Search among crystals of three elements for a target maximum zone-centre phonon frequency without LO shift

Among 11 crystals of three elements, one with a maximum zone-centre phonon frequency without LO shift of 562.78 cm⁻¹, within 10.00 cm⁻¹, is sought. The maximum zone-centre phonon frequency without LO shift is calculated for one candidate after another with MACE-MPA-0 in MACE. For each candidate, the volume per atom from earlier calculations is shown in the table.

```json
[
  {"candidate": "Fe6Pd5Pt", "structure": "P4/mmm", "volume per atom (Å³)": 14.041},
  {"candidate": "Co3Pt3Mo2", "structure": "Pmmm", "volume per atom (Å³)": 13.764},
  {"candidate": "NbMoN2", "structure": "Pmma", "volume per atom (Å³)": 10.504},
  {"candidate": "GdScO3", "structure": "Pmm2", "volume per atom (Å³)": 14.652},
  {"candidate": "TaAsP", "structure": "C2/m", "volume per atom (Å³)": 16.897},
  {"candidate": "CaTaO3", "structure": "cubic perovskite", "volume per atom (Å³)": 12.997},
  {"candidate": "Zn4GaRe", "structure": "F-43m", "volume per atom (Å³)": 13.928},
  {"candidate": "HfV3Se8", "structure": "P1", "volume per atom (Å³)": 20.595},
  {"candidate": "Tl2BrCl", "structure": "P4/mmm", "volume per atom (Å³)": 31.697},
  {"candidate": "Mg6Sb3As", "structure": "R-3m", "volume per atom (Å³)": 28.353},
  {"candidate": "TlAuP2", "structure": "R3m", "volume per atom (Å³)": 24.628}
]
```

For crystals of three elements, a larger volume per atom has mostly been found together with a lower maximum zone-centre phonon frequency without LO shift. The next candidate is chosen on this basis.

1. CaTaO3 is calculated first and yields 607.54 cm⁻¹.
2. Too high a value is obtained, so the search moves to a larger volume per atom. For GdScO3, with 14.652 Å³, the result is 565.78 cm⁻¹.

The target is met by this crystal, so no further candidates are examined.